Using MACE-MPA-0+D3(BJ) in MACE, we go through 10 crystals that contain indium one by one, looking for a transverse speed of sound of 3.1 km/s within 0.1 km/s.

We already have the mean atomic mass for all candidates, as listed below.

| candidate | structure | mean atomic mass (u) |
|---|---|---|
| ScTa2InO8 | P2 | 54.14 |
| AlIn3Bi4 | P3m1 | 150.92 |
| Zn2GaIn3O8 | R-3m | 48.07 |
| AlGaIn3Sb5 | R3m | 105.00 |
| In8SiGeO16 | P-1 | 49.05 |
| ScAl2InSe6 | Cm | 68.76 |
| Al2Ga3InAs6 | C222 | 68.96 |
| ScAl2Ga2In3O12 | R3 | 38.74 |
| AlGa3In2As6 | C222 | 76.28 |
| YSc2In2N5 | Immm | 47.85 |

Past results for crystals that contain indium point the way: a higher mean atomic mass has mostly come with a lower transverse speed of sound, and the choice follows from that.

First up is Al2Ga3InAs6, with a transverse speed of sound of 2.5 km/s.

Below the target. YSc2In2N5 has a lower mean atomic mass, 47.85 u, and gives 4.3 km/s.

From a straight line through the last two results, the target lies at a mean atomic mass of about 61.92 u. The best match left is ScAl2InSe6, with 68.76 u, and it gives 2.1 km/s.

A linear estimate based on the last two results gives a mean atomic mass of roughly 59.26 u. Among those left, ScTa2InO8 is closest at 54.14 u. Its result is 3.0 km/s.

That matches the target of 3.1 km/s, and the search ends after four runs.